For TiV2C2 (R-3m), the mean nearest-neighbour distance depends on the thickness of a film with (11-20) faces. Using MACE-MPA-0 in MACE, we search for the thickness of a film with (11-20) faces that gives 2.001 Å, within 0.001 Å. Consider only 5.9, 7.3, 8.8 and 10.3 Å, since runs at any other setting are not possible here.

A first calculation at 5.9 Å gives 1.988 Å.

At the outermost setting the value is too low. The remaining candidates all lie on one side, and the next is 8.8 Å. This run gives 2.007 Å.

The target lies between the results at 5.9 Å and 8.8 Å. The next run is therefore at 7.3 Å, between them. It gives 2.001 Å.

The value is accepted. In total, three runs were made.